Among 10 films that contain platinum, we want one whose maximum atomic spin moment is 3.34 μB, within 0.09 μB. The maximum atomic spin moment comes from r2SCAN calculations in the unnamed plane-wave code, one crystal at a time. The structures used here come from an earlier relaxation with PBEsol, which is another method.

For each candidate, the density of states near the Fermi level is known from earlier work. Here are the values.

| candidate | crystal structure | film | DOS within 0.2 eV of the Fermi level (states/eV per atom) |
|---|---|---|---|
| Ni6Pt(11-20) | R-3m | 3.8 Å | 1.191 |
| Fe3Co4Ni6Pt2(100) | – | 11 Å, Pt at the surface | 0.921 |
| MnCo2Ni2CuPt2(110) | – | 8 Å, Cu at the surface | 0.723 |
| Ni4Pt3Ru2(001) | – | 12 Å, Ru at the surface | 1.106 |
| FeCo2Pt(110) | Pmmm | 6.3 Å | 0.930 |
| CoNiPtRu(110) | P4mm | 5.6 Å | 1.148 |
| Co2Ni2Pt(11-20) | R3m | 5.1 Å | 0.850 |
| NiPt3(001) | C2/c | 4.4 Å | 0.905 |
| MnPtSb2(11-20) | – | 8 Å, Pt at the surface | 0.483 |
| Ni3PdPt2(100) | – | 8 Å, Pt at the surface | 1.087 |

Earlier results for films that contain platinum show a pattern. Those with a higher density of states near the Fermi level mostly have a smaller maximum atomic spin moment. This guides our choice.

1. We start with FeCo2Pt(110). Its maximum atomic spin moment comes out as 3.12 μB.
2. This is too low. So we pick a crystal with a lower density of states near the Fermi level: NiPt3(001), with 0.905 states/eV per atom. It gives 1.24 μB.
3. With NiPt3(001), we are further from the target than before. The rule of thumb is not exact, and the density of states near the Fermi level is not the whole story. We continue. To raise the result, we choose a lower density of states near the Fermi level. The candidate MnPtSb2(11-20) (0.483 states/eV per atom) gives 3.34 μB.

This is the crystal we were looking for.